# Crystals that contain bismuth screened for a given maximum zone-centre phonon frequency without LO shift

The question was which of 10 crystals that contain bismuth would give a maximum zone-centre phonon frequency without LO shift of 805 cm⁻¹, with a tolerance of 30 cm⁻¹. Candidates were calculated one after the other with MACE-MPA-0 in MACE. Before the search began, we collected the volume per atom of each candidate from earlier calculations, as shown in the table.

| candidate | structure | volume per atom (Å³) |
|---|---|---|
| Sc2Al3BiO9 | Cmmm | 10.26 |
| KSn2BiO6 | Fm-3m | 13.48 |
| ZnSnBiP | Pmm2 | 28.62 |
| NaLiHf4Bi2O12 | Pm | 13.20 |
| Zn3BiAs2P | P-6m2 | 27.83 |
| Nb2Cd3Bi4 | P-43m | 31.78 |
| SrPd2BiP | I4mm | 22.35 |
| LaIn2BiO6 | P-3m1 | 15.88 |
| InCu2BiO4 | P2/m | 15.74 |
| CoAg2Bi | Heusler | 19.49 |

The choice of the next candidate followed earlier results for crystals that contain bismuth, in which a larger volume per atom was mostly accompanied by a lower maximum zone-centre phonon frequency without LO shift.

The calculation for the first candidate, Nb2Cd3Bi4, gave 137 cm⁻¹. The value fell short of the target, so the search turned to a crystal with a smaller volume per atom, NaLiHf4Bi2O12 at 13.20 Å³. The result was 752 cm⁻¹. The last two results, joined by a straight line, suggested a volume per atom of about 11.60 Å³. The next run was therefore for Sc2Al3BiO9, at 10.26 Å³, and gave 790 cm⁻¹. This was the crystal we had been looking for, and the search ended there.